# Tuning the lattice parameter a of RuO2 (rutile) by pressure

For RuO2 (rutile), the pressure that gives a lattice parameter a of 4.502 Å, within 0.002 Å, is sought with PBE calculations in VASP. Runs can be made at 0, 1.5, 3 and 4.5 GPa and at no other settings.

The first run, at 0 GPa, gives 4.524 Å.

It is known that pressure usually shortens the lattice parameters. With the current value too high, the next setting is 3 GPa, giving 4.503 Å. That meets the target of 4.502 Å within tolerance. The search stops here, after two runs.